# Searching among crystals that contain aluminium for a wanted band gap

Among 10 crystals that contain aluminium, one with a band gap of 1.157 eV is wanted. Results within 0.100 eV count as a match. The band gap comes from PBE0 calculations in the unnamed code, done for one candidate after another. A relaxation with PBE was done first. The calculations here use the resulting structures. The table below shows the known mean atomic mass of each candidate.

```
candidate,mean atomic mass (u)
ZnAlInO4 (R3m),39
YScAlN3 (P3m1),34
ScAlIn2N4 (Cm),45
Ba2TaAlO6 (P4/mmm),58
Sc2Al3BN6 (Cm),22
ScAl2InO6 (P2_1/c),31
Al2Ga2SbAs3 (R3m),67
LuSc3Al2Ga2O12 (R3),35
AlB3N4 (P-43m),14
Sc4AlInN6 (C2/m),34
```

Earlier results for crystals that contain aluminium show a trend. Those with a higher mean atomic mass mostly have a smaller band gap. We use this to guide the choice.

1. The first candidate is ScAlIn2N4. Its band gap comes out as 2.839 eV.
2. This is too high. The next choice is Ba2TaAlO6, which has a higher mean atomic mass of 58 u. Its result is 2.970 eV.
3. With Ba2TaAlO6, the search moved in the wrong direction. This goes against the rule of thumb. Other things besides the mean atomic mass must matter. The next step follows. Since the value is too high, the search moves to a higher mean atomic mass. The next candidate is Al2Ga2SbAs3, with 67 u. It gives 1.139 eV.

This crystal meets the target. No further candidates need to be checked.